## Search over biaxial strain in the (0001) plane for a target mean nearest-neighbour distance in W2Mo2TeS7 (P3m1)

The aim is to find the biaxial strain in the (0001) plane that brings the mean nearest-neighbour distance of W2Mo2TeS7 (P3m1) to 2.4446 Å, within 0.0010 Å. We answer this with PBE+D3(BJ) in VASP. The available settings are limited to 0, +0.75, +1.5 and +2.25 %.

A first run at 0 % gives a value of 2.4324 Å. The current value is too low. Since stretching a crystal usually moves its atoms apart, the next run uses +0.75 % and gives 2.4374 Å. A straight line through the last two runs reaches the target at about +1.83 %. The nearest available setting is +1.5 %, which gives 2.4426 Å. Since the previous step falls short, we proceed in the same direction to +2.25 %, which yields 2.4481 Å. The target of 2.4446 Å falls between the results of the adjacent settings +1.5 % and +2.25 %. Both miss the tolerance, so the search finds no suitable setting. The best of the two is +1.5 %, which gives 2.4426 Å, and a straight line between the results meets the target at about +1.77 %.